This report covers a search among 13 crystals that contain zinc for an effective hole mass of 0.80 mₑ within 0.10 mₑ. Each candidate is calculated separately with r2SCAN in the unnamed plane-wave code. Prior to these calculations, all structures had been relaxed with PBE.

Earlier calculations give the following values of band gap for the candidates.

<table>
<tr><th>candidate</th><th>structure</th><th>band gap (eV)</th></tr>
<tr><td>Li2ZnSeO</td><td>P4/mmm</td><td>0.71</td></tr>
<tr><td>MgZnSnO4</td><td>Pmc2_1</td><td>2.19</td></tr>
<tr><td>MgZn3Cd2Hg2Se8</td><td>Cm</td><td>0.86</td></tr>
<tr><td>Zn3TeS2</td><td>P3m1</td><td>0.69</td></tr>
<tr><td>MgZnCdHgSe4</td><td>Aem2</td><td>1.07</td></tr>
<tr><td>ZnCd4Te5</td><td>Imm2</td><td>1.13</td></tr>
<tr><td>Zn2Ga2CdO6</td><td>R3m</td><td>0.75</td></tr>
<tr><td>ZnCdGe2O4</td><td>Cm</td><td>1.25</td></tr>
<tr><td>Mg3ZnSn2O8</td><td>Pm</td><td>2.90</td></tr>
<tr><td>Mg4ZnO5</td><td>R-3m</td><td>3.96</td></tr>
<tr><td>MgZn5O6</td><td>P3m1</td><td>1.42</td></tr>
<tr><td>Mg2Zn2Si4P5N3</td><td>P1</td><td>1.45</td></tr>
<tr><td>ZnCdSe2</td><td>P-4m2</td><td>1.21</td></tr>
</table>

Guiding rule, from earlier results for crystals that contain zinc: the band gap and the effective hole mass mostly rise together, so a larger band gap points to a larger effective hole mass.

1. ZnCd4Te5 is calculated first and gives 0.21 mₑ.
2. Since the result is below target, Mg2Zn2Si4P5N3 is chosen for its larger band gap of 1.45 eV. It gives 0.78 mₑ.

The value agrees with 0.80 mₑ within tolerance, which identifies this crystal as the one being searched for.